### The elastic constant C11 of PtS (P4_2/mmc) as a function of pressure: locating the target

This part of the work searches over pressure for PtS (P4_2/mmc) until its elastic constant C11 matches 232 GPa to within 2 GPa, using PBEsol calculations in VASP. We can carry out the calculations at 0, 2.5, 5, 7.5 and 10 GPa, and at no other settings.

At 0 GPa, the starting point, the result is 211 GPa. A value that is too low from the very end of the range narrows things down to one side. Our next run therefore used 2.5 GPa, and it returned 222 GPa.

A linear estimate from the last two runs points to about 4.8 GPa. The nearest available setting is 5 GPa, and it gives 232 GPa. This is close enough to the target of 232 GPa, and we stop after three runs.